# Selecting crystals that contain iridium by volume per atom

This entry seeks, among 15 crystals that contain iridium, one with a volume per atom of 15.160 Å³, within 0.200 Å³. The volume per atom is calculated for one candidate at a time with r2SCAN in VASP 6.6.1. Known values of mean atomic mass for all candidates are listed below.

| candidate | mean atomic mass (u) |
|---|---|
| Al3Cu2Ir (Cmmm) | 67 |
| Ti2NiIrSi2 (Pmn2_1) | 67 |
| NiIrSi2 (Pmn2_1) | 77 |
| Pd2PtIrSi4 (Pm) | 89 |
| PdIr (P4/mmm) | 149 |
| Al4Ni2CuIr (Pmm2) | 60 |
| NiPd2IrSi8 (P2/m) | 57 |
| LaIrP (I4_1md) | 121 |
| Ni3PdIr2Si3 (Amm2) | 83 |
| TiAlIrRu (P4mm) | 92 |
| Nb3Ir (Pm-3n) | 118 |
| NiPd2IrGe2 (P-4m2) | 102 |
| Ti2NiIr (Heusler) | 87 |
| MgTiGaIr (F-43m) | 84 |
| ZrIr2MoSi2 (Pmc2_1) | 105 |

Earlier results for crystals that contain iridium show that those with a higher mean atomic mass mostly have a larger volume per atom. This guides the choice among the candidates. For Al4Ni2CuIr, the first candidate, the calculation gives 12.497 Å³. Since the result falls short of the target, TiAlIrRu follows, its mean atomic mass being higher at 92 u. The result is 14.005 Å³. Joining the two latest results by a straight line points to a mean atomic mass of roughly 117 u. Nb3Ir, with 118 u, is nearest among those left and yields 17.044 Å³. The last two points, taken on a straight line, suggest a mean atomic mass of about 102 u. The best remaining match is NiPd2IrGe2, with 102 u, and its result is 14.569 Å³. On a straight line through the previous two results, the target falls at a mean atomic mass of about 106 u. Next is ZrIr2MoSi2 (105 u), giving 15.054 Å³. This is the crystal the search was looking for, found after five runs.